The task is to find the share of Tl replaced by Cd at which CaTl (CsCl type) has a density of 6.423 g/cm³, to within 0.100 g/cm³. Calculations with PET-OMAD-S, run in UPET, are used for this. The admissible settings are 0, 33.3, 66.7 and 100 %, and no values between them are computed.

We begin at 0 %, which yields 7.248 g/cm³. An extreme setting was used first, and the value it produced is above the target. Because no setting lies further out, the search proceeds inward to 33.3 %, which gives 6.469 g/cm³. The target is reached within the tolerance after two runs, and the search ends here.